Which of 10 films with (110) faces that contain selenium has an electron affinity of 1.381 eV, within 0.100 eV? The electron affinity is calculated for one candidate at a time with r2SCAN in VASP. The crystal structures were relaxed beforehand with PBE.

For each candidate, the band gap from earlier calculations is as follows.

| candidate | crystal structure | film | band gap (eV) |
|---|---|---|---|
| BaSe(110) | rock salt | 4.7 Å | 3.003 |
| Hg3TeSe2(110) | – | 7 Å, Se at the surface | 0.660 |
| HfPtSe2S2(110) | Imm2 | 15.8 Å | 0.400 |
| Na2Se(110) | – | 10 Å, Na at the surface | 2.547 |
| CdSe(110) | zinc blende | 11.0 Å | 1.605 |
| PbSe(110) | rock salt | 11.0 Å | 0.340 |
| ZnSe(110) | zinc blende | 12.2 Å | 2.141 |
| PtSnSe4(110) | Imma | 5.4 Å | 0.229 |
| NaAgSe(110) | – | 10 Å, Ag at the surface | 0.877 |
| HgSe(110) | zinc blende | 19.9 Å | 0.156 |

For films with (110) faces that contain selenium, earlier results indicate that the electron affinity mostly falls as the band gap rises: a larger band gap usually means a smaller electron affinity. This informs the selection.

The first candidate, ZnSe(110), gives an electron affinity of 3.871 eV.

The value is too high. BaSe(110) is calculated next, because its band gap of 3.003 eV is larger. The result is 1.445 eV.

This crystal meets the criterion, and the search concludes after two runs.